The aim is to find the share of Nb replaced by Ta that brings the lattice parameter a of Nb2As3P (C2/m) to 9.2908 Å, within 0.0005 Å. This is done by a sequence of calculations with PBE in VASP. The settings open to calculation are restricted to 0, 25, 50, 75 and 100 %.

The search is begun at 25 %, where 9.2960 Å is obtained. Because the value is too high and the direction of the required change is not yet known, a second calculation is performed at 75 %. The result is 9.3003 Å. The last step went in the wrong direction, so the next run is made at 0 %, on the other side. It gives 9.2911 Å. The deviation from the target of 9.2908 Å is within the tolerance, so the search stops here, after three runs in all.